For CdS (zinc blende) we seek the share of Cd replaced by Mg that brings its volume per atom to 22.7 Å³, allowing a tolerance of 0.1 Å³. The calculations are run with HSE06 in the unnamed code. Only the settings 0, 16.7, 66.7, 83.3 and 100 % can be computed. Intermediate values are not available.

The first run, at 66.7 %, gives 23.6 Å³. Too high so far. To learn which way the value moves, we add a run at 16.7 %, which yields 25.0 Å³. From a linear estimate, about 99 % should hit the target. The closest available setting is 100 %, and its result is 22.7 Å³. This is within the tolerance, so the search stops here.